HgSnTeSe (Pm): volume per atom against biaxial strain in the (100) plane

HgSnTeSe (Pm): which biaxial strain in the (100) plane gives a volume per atom of 29.20 Å³, to within 0.04 Å³? Calculations with rVV10 in the unnamed plane-wave code should answer this. Calculations are limited to the settings -1.6, -0.8, 0, +0.8 and +1.6 %.

Starting at 0 % gives 29.37 Å³. -0.8 % next, because the value is too high and stretching a crystal usually gives it more volume. Result: 29.18 Å³. Result at -0.8 % is 29.18 Å³, which is within tolerance. Stopping here, two runs in all.